Which of 9 lanthanum-doped crystals has a change in volume per atom of 4.546 % within 0.300 %? To answer this, the change in volume per atom was calculated candidate by candidate using SevenNet-0+D3(BJ) in SevenNet 0.13.0.

For each candidate, the distance to the site's neighbours is available from earlier calculations and is given in the following table.

```
candidate    crystal structure                      defect  mean distance to neighbours (Å)
MgZn3O4                     Cm  La-doped, cell of 32 atoms                           2.2618
SrC2                    I4/mmm  La-doped, cell of 24 atoms                           2.8420
MgZn2O3                  I-4m2  La-doped, cell of 30 atoms                           2.2891
HfTiPb2O6                 Pmm2  La-doped, cell of 40 atoms                           2.3789
ZrHf3O8                   Amm2  La-doped, cell of 24 atoms                           2.3482
BaSrNiWO6                F-43m  La-doped, cell of 40 atoms                           2.7647
BaSr7Ti8O24              Pm-3m  La-doped, cell of 40 atoms                           2.7168
Hf3N4                    I-43d  La-doped, cell of 28 atoms                           2.4726
Zr2HfTiO8                P-42m  La-doped, cell of 24 atoms                           2.4605
```

The choice of candidates relied on earlier results for lanthanum-doped crystals, in which the change in volume per atom is mostly smaller where the distance to the site's neighbours is larger. First, La-doped Zr2HfTiO8 was calculated. The result is 8.233 %. The result is too high. The next candidate, La-doped BaSrNiWO6, has a larger distance to the site's neighbours (2.7647 Å) and gives -0.931 %. The value lies below the target. La-doped Hf3N4, whose distance to the site's neighbours is smaller at 2.4726 Å, was calculated next and gives 4.117 %. The search was stopped after three runs. According to the results so far and the rule used to select candidates, the sought crystal should have a distance to the site's neighbours in the range 2.4605 Å to 2.4726 Å. No untried candidate lies in this range, and the closest value obtained was 4.117 %, for La-doped Hf3N4.